# Finding the biaxial strain in the (111) plane that gives LiZnP (half-Heusler) the wanted mean nearest-neighbour distance

To find at which biaxial strain in the (111) plane the mean nearest-neighbour distance of LiZnP (half-Heusler) comes to 2.3994 Å, within 0.0030 Å, we ran calculations with PBEsol in Quantum ESPRESSO. The available settings are limited to -3, -2, -1 and 0 %, and no runs are possible between or beyond them.

The first run, at 0 %, gives 2.4527 Å.
So far the result is too high. It is known that stretching a crystal usually moves its atoms apart, and this points to −2 % as the next setting. That run gives 2.4160 Å.
From the last two runs, a linear estimate places the target near −2.9 %. The run at −3 %, the nearest available setting, gives 2.3983 Å.
This meets the tolerance, and no further runs are needed.